This search runs through 13 crystals that contain fluorine, one calculation at a time, until one has a band gap of 7.7 eV, within 0.3 eV. All calculations use HSE06 in VASP. The atomic positions and cell shapes come from an earlier relaxation with r2SCAN, a different method from the one used for the values themselves.

To guide the choice, the table below gives the mean atomic mass of each candidate, which is known in advance.

```
candidate                  mean atomic mass (u)
Rb2PdF6 (Fm-3m)                            43.5
Na3GaF6 (Fm-3m)                            25.3
Ca3PbF8 (Pm-3m)                            40.0
Cs2InAgF6 (Fm-3m)                          60.2
Rb2MnF6 (Fm-3m)                            37.8
Rb2SnF6 (Fm-3m)                            44.8
MgF2 (rutile)                              20.8
TiSnF6 (Fm-3m)                             35.1
BeF2 (P6_222)                              15.7
Rb2CoF6 (Fm-3m)                            38.2
KBe2BO3F2 (R32)                            17.1
RbCdF3 (cubic perovskite)                  51.0
BaYSe2F (P4/mmm)                           80.6
```

For crystals that contain fluorine, earlier results suggest a useful rule: where the mean atomic mass is higher, the band gap is mostly smaller. This helps decide which candidate to try. The first candidate is Rb2CoF6, whose band gap comes out at 2.3 eV. This is too low, so the next candidate should have a lower mean atomic mass: BeF2, with 15.7 u. It gives 10.4 eV. Following a straight line through the latest pair of results gives a mean atomic mass of about 23.2 u. At 25.3 u, Na3GaF6 is the closest candidate left, and it gives 7.8 eV. The value now falls within the accepted range around the target, so this is the crystal the search was after.